# Selecting from crystals of three elements by effective hole mass

Among 17 crystals of three elements, one with an effective hole mass of 0.80 mₑ, within 0.05 mₑ, is sought. Candidates are calculated one at a time with r2SCAN in VASP 6.6.1. The table below lists the minimum direct gap of every candidate, taken from earlier calculations.

```
candidate  structure  minimum direct gap (eV)
ZnCd5S6           Cm                     1.64
Al2CO          P-4m2                     1.77
Sc5InN6           Cm                     2.28
CsAu3Te2       P-3m1                     2.61
CsAgO         I4/mmm                     1.83
ZrGe3O8         C2/m                     2.66
Ga2BiSe4      P4/nnc                     2.41
Mg3Te2Se        P3m1                     2.48
Si5GeN8           Cc                     4.91
Al2TeC         I-42d                     1.07
In5As2P3         R3m                     0.50
Al4P3N           R3m                     0.89
AlIn5P6           Cm                     1.39
YSc5N6        P4/mmm                     0.32
GaB3P4            Cm                     1.05
YAl4N5        I4/mmm                     1.17
LiAuBr2         R-3m                     1.70
```

Since earlier results for crystals of three elements mostly pair a larger minimum direct gap with a larger effective hole mass, the search is steered accordingly.

The first candidate is In5As2P3, with an effective hole mass of 0.12 mₑ.

Since the result is too low, LiAuBr2 is taken next, with its larger minimum direct gap of 1.70 eV. It gives 0.78 mₑ.

The result meets the target of 0.80 mₑ within the tolerance, so this is the crystal sought.